From 12 crystals that contain arsenic, a crystal is to be identified whose mean nearest-neighbour distance is 2.763 Å, within 0.020 Å. The mean nearest-neighbour distance is obtained one candidate at a time from SG4 calculations in VASP.

The following table gives the mean atomic mass of all candidates, as known beforehand.

```
candidate    structure  mean atomic mass (u)
AlGaAsP            R3m                  50.7
MgGa2SiAs4        Ama2                  61.4
Cd2Ge2AsP3          C2                  67.2
Ga3In2As5         Imm2                  81.3
AlTlAsP            R3m                  84.3
Ga3InAs4         P-43m                  78.0
SrBiAsO6          P312                  51.9
CdPbAsP     I2_12_12_1                 106.4
MgGa2SiAs4       I-42m                  61.4
BaAsF             Cmcm                  77.1
Al4GaAs3N2       I-4m2                  43.0
Bi5As3Te6           Pm                 145.4
```

Among crystals that contain arsenic, a higher mean atomic mass has in earlier results mostly gone with a larger mean nearest-neighbour distance, and the search is guided accordingly.

The first crystal calculated is BaAsF, with a result of 2.578 Å. The result lies below the target. The next choice is therefore CdPbAsP, whose mean atomic mass of 106.4 u is higher. Its result is 2.589 Å. Since the value is too low, a candidate with a higher mean atomic mass is chosen, namely Bi5As3Te6 (145.4 u). The calculation gives 2.900 Å. The search therefore ends without a match. On the evidence of the results so far and the rule that guided the search, the wanted crystal should have a mean atomic mass between 106.4 u and 145.4 u, yet none of the untried candidates falls within that interval. The closest value obtained was that of Bi5As3Te6, at 2.900 Å.